**W5Mo3 (P2): search over pressure for a target mean nearest-neighbour distance**

Task: find the pressure at which the mean nearest-neighbour distance of W5Mo3 (P2) reached 2.7038 Å, within 0.0020 Å. Calculations were run with r2SCAN in VASP 6.6.1. Settings available for the runs: 0, 4, 8, 12 and 16 GPa. Nothing in between could be run.

A first calculation at 8 GPa gave 2.7152 Å. The value so far was too high. Since pressure usually brings the atoms closer together, the next run used 16 GPa, on the side this pointed to, and gave 2.6938 Å. A linear estimate placed the target at about 12.3 GPa. The run was made at 12 GPa instead, as the nearest possible setting, and gave 2.7042 Å. The result lay within the tolerance, so the search stopped there.